# Which thickness of a film with (100) faces gives KLi2PS4 (I-42m) the wanted minimum direct gap

Search over the thickness of a film with (100) faces for KLi2PS4 (I-42m), target minimum direct gap 2.723 eV, tolerance 0.020 eV. Method PBE, program GPAW 26.7.0. Runs can be set up at 6.5, 9.8, 13 and 16.3 Å. Intermediate settings are not possible.

At 16.3 Å the first run gives 2.391 eV. The starting setting was the end of the available range, and its value was too low. The search can move in one direction only. Next: 9.8 Å, giving 2.569 eV.

The step was in the right direction but fell short. At 6.5 Å the result is 2.726 eV. That meets the target 2.723 eV within tolerance. Search stopped after three runs.